Here the question is which of 9 films with (110) faces that contain nitrogen reaches an ionisation energy of 7.1 eV, within 0.1 eV. The candidates are calculated with PBE0@PBE in GPAW, one at a time. Before these calculations, the structures had been relaxed with another method, PBE. Each candidate's band gap has been calculated before, and the values are summarised below.

```json
[
  {"candidate": "LiSi2N3(110)", "crystal structure": "–", "film": "9 Å, Li at the surface", "band gap (eV)": 5.67},
  {"candidate": "Ca3BN3(110)", "crystal structure": "P4/mmm", "film": "12.6 Å", "band gap (eV)": 2.40},
  {"candidate": "GaN(110)", "crystal structure": "zinc blende", "film": "9.6 Å", "band gap (eV)": 3.31},
  {"candidate": "AlN(110)", "crystal structure": "zinc blende", "film": "12.4 Å", "band gap (eV)": 4.66},
  {"candidate": "BN(110)", "crystal structure": "zinc blende", "film": "12.8 Å", "band gap (eV)": 4.67},
  {"candidate": "GaInN2(110)", "crystal structure": "I-42d", "film": "5.1 Å", "band gap (eV)": 2.18},
  {"candidate": "LiAgSi4N6(110)", "crystal structure": "–", "film": "9 Å, Ag at the surface", "band gap (eV)": 4.01},
  {"candidate": "LaNO4(110)", "crystal structure": "I4_1/amd", "film": "5.0 Å", "band gap (eV)": 5.65},
  {"candidate": "Al3PN2(110)", "crystal structure": "Cmc2_1", "film": "5.0 Å", "band gap (eV)": 3.53}
]
```

Earlier results for films with (110) faces that contain nitrogen show that those with a larger band gap mostly have a higher ionisation energy, and this guides the choice of candidates.

First we calculate BN(110) and obtain 8.0 eV.

This is too high, so a crystal with a smaller band gap comes next: Al3PN2(110), with 3.53 eV. It gives 6.8 eV.

A straight line through the last two results puts the target at a band gap of about 3.81 eV. Of the remaining candidates, LiAgSi4N6(110) comes nearest, with 4.01 eV, and gives 6.1 eV.

With LiAgSi4N6(110), the value moved away from the target rather than towards it. The band gap alone does not decide the outcome, so the search goes on. As the value falls short of the target, a crystal with a larger band gap is chosen next. This is AlN(110), at 4.66 eV, and the result is 7.0 eV.

That is close enough to 7.1 eV, and the search ends with this crystal.